For 14 crystals of four elements, the question is which one has a maximum zone-centre phonon frequency without LO shift of 237.7 cm⁻¹, give or take 30.0 cm⁻¹. The maximum zone-centre phonon frequency without LO shift of each candidate is calculated in turn with SevenNet-0 in SevenNet. Each candidate's volume per atom comes from earlier calculations and is shown in the following table.

```
candidate	structure	volume per atom (Å³)
MgGe2SnN4	Cm	14.042
TiGe2SnO6	P4/mmm	12.526
SrTiAl2O6	R32	10.393
TaMnAlRu	F-43m	14.206
Li4HgGeO4	C2/m	11.265
Cr2GaAuO4	C2/m	11.986
AlCoAgRu	F-43m	14.478
LaSc2AlO6	P4/mmm	13.540
La2AlFeO6	Fm-3m	11.685
La4SeSO4	P2/m	20.420
Si3Ge2SnC2	Pm	16.572
SiPbB2O6	R-3	10.729
HfTiAsC	P4/mmm	15.500
Zn2SnPbAs4	Ama2	27.280
```

Guided by earlier results for crystals of four elements, the search assumes that a larger volume per atom mostly means a lower maximum zone-centre phonon frequency without LO shift. Starting with HfTiAsC, the calculation gives 414.7 cm⁻¹. Too high. The search turns to La4SeSO4, whose volume per atom of 20.420 Å³ is larger, and finds 421.9 cm⁻¹. Contrary to the rule of thumb, La4SeSO4 took the value further from the target. Clearly volume per atom does not decide everything, and the search continues. With the result too high, Zn2SnPbAs4 follows, having a larger volume per atom of 27.280 Å³. It gives 216.6 cm⁻¹. That makes it the crystal sought, and the search stops after three runs.